Finding the biaxial strain in the (001) plane that gives SnO2 (I4_1/amd) the wanted volume per atom

We want to find the biaxial strain in the (001) plane that brings the volume per atom of SnO2 (I4_1/amd) to 13.912 Å³, within 0.020 Å³. The volume per atom is calculated with r2SCAN, using the unnamed plane-wave code. Only the settings -1.2, 0, +1.2 and +2.4 % can be used for the calculations.

Starting at +1.2 %, the calculation gives 13.753 Å³. The value so far is too low. Since stretching a crystal usually gives it more volume, the next run moves to +2.4 %, which gives 13.914 Å³. That result is close enough to 13.912 Å³, and the search stops. Interpolation between the runs puts the exact value of 13.912 Å³ at about +2.39 %.